I ran r2SCAN+D3(BJ) in VASP to find the biaxial strain in the (001) plane at which ZnCdO2 (P-4m2) reaches a band gap of 0.389 eV. The tolerance was 0.006 eV. I took structures that had already been relaxed with PBEsol. Any run would have to use one of -2.4, -1.2, 0, +1.2 and +2.4 %.

I started at +2.4 %. That gives 0.420 eV. Since the first run already used a setting at the end of the range, there was nowhere to go but back. Its value had been too high. I moved to 0 %. That run gives 0.360 eV. A linear estimate through the last two runs points to about +1.2 %. +1.2 % is the nearest setting available, and it gives 0.389 eV. This hits the target: +1.2 % gives 0.389 eV.